Target for this series: a lattice parameter c of 17.484 Å for Al2PN (R3m), within 0.010 Å, by adjusting the share of Al replaced by Si. Calculations are done with PBE in VASP. No settings other than 0, 7.14, 12.5 and 25 % could be computed in this series.

The first run, at 25 %, gave 17.269 Å. Since the first run already sat at the end of the range and fell short of the target, the only settings left to test are on the opposite side. Setting 12.5 % was taken next and gave 17.407 Å. The last two results, joined by a straight line, indicate roughly 5.5 %. At 7.14 %, the closest setting, the result was 17.440 Å. The target was approached but not reached. The next run was therefore made further along, at 0 %, and it gave 17.477 Å. The target is thus met within the tolerance, and the search concludes.